My aim in this section is to find the biaxial strain in the (001) plane at which HfRh3 (Cu3Au type) attains a minimum optical phonon frequency of 120.0 cm⁻¹, to within 0.5 cm⁻¹. The calculations were done with rev-vdW-DF2, using CP2K. The available data are limited to the settings -3.6, -2.4, -1.2 and 0 %.

The first run, at 0 %, gives 130.9 cm⁻¹. I began at one end of the range of settings, and the result there was too high. All remaining candidates lie on the opposite side, so the second run uses -2.4 %. It gives 124.6 cm⁻¹.

A linear estimate from the last two results places the target near -4.2 %. I therefore ran at -3.6 %, the closest setting available, which gives 120.1 cm⁻¹. That is close enough to 120.0 cm⁻¹, and the search is complete.